### Which of the crystals that contain gallium reaches the wanted mean nearest-neighbour distance

Which of 13 crystals that contain gallium reaches a mean nearest-neighbour distance of 2.5612 Å, within 0.0300 Å? To answer this, the mean nearest-neighbour distance is computed with PET-OMAD-S in UPET for one candidate at a time. The table below gives the mean atomic mass of each candidate, which is available before the search begins.

| candidate | structure | mean atomic mass (u) |
|---|---|---|
| ScGa2Cu3O6 | C2/m | 39 |
| Ga5SbP6 | P1 | 55 |
| Al2Ga3In5Sb10 | Pm | 103 |
| Sc2Ta2Al3GaSi4 | C2 | 60 |
| Y2GaP3 | P-6m2 | 57 |
| Li2AlGaSe4 | I-4 | 53 |
| GaIn3AsN3 | Cm | 66 |
| AlGaPN | Cm | 35 |
| GaPd2 | Pnma | 94 |
| AlGa4InN6 | P3 | 42 |
| TiGa3 | I4/mmm | 64 |
| Al3Ga2In2P7 | I-4m2 | 48 |
| Ga3Bi2Sb | P3m1 | 125 |

The choice is guided by earlier results for crystals that contain gallium, where the mean nearest-neighbour distance is mostly larger when the mean atomic mass is higher.

1. Starting the search, AlGaPN is calculated first and gives 2.0532 Å.
2. The result falls short of the target, so the search moves to GaPd2, whose mean atomic mass of 94 u is higher. It gives 2.5403 Å.

With this value the crystal meets the requirement, and no further candidates need to be calculated.